Screening vanadium-doped crystals that contain nitrogen for a prescribed gap between filled and empty levels

Which of 8 vanadium-doped crystals that contain nitrogen has a gap between filled and empty levels of 0.83 eV, within 0.04 eV? Candidates are calculated one at a time with r2SCAN in VASP 6.6.1. Earlier calculations provide the change in volume per atom for every candidate. The following table collects these values.

```
candidate  crystal structure                     defect  change in volume (%)
MgSiN2                Pna2_1  V-doped, cell of 32 atoms                 1.791
MgMoN2              P6_3/mmc  V-doped, cell of 32 atoms                -0.723
Ta2NbN3                  R32  V-doped, cell of 24 atoms                -1.493
BaSi6N8O                Imm2  V-doped, cell of 32 atoms                 2.230
Hf2SN2                 P-3m1  V-doped, cell of 30 atoms                -1.207
TiPN3                   Amm2  V-doped, cell of 30 atoms                -0.556
Ge2SiN4                I-42d  V-doped, cell of 28 atoms                 2.234
Mg3WN4                Pmn2_1  V-doped, cell of 32 atoms                -0.920
```

Earlier results for vanadium-doped crystals that contain nitrogen show that those with a larger change in volume per atom mostly have a larger gap between filled and empty levels. This guides the choice among the candidates.

For V-doped Ge2SiN4, the first candidate, the gap between filled and empty levels is 0.89 eV. Too high a result calls for a smaller change in volume per atom. The candidate V-doped MgSiN2, at 1.791 %, gives 0.81 eV. This crystal is the one that was sought. Its value matches the target of 0.83 eV within the tolerance.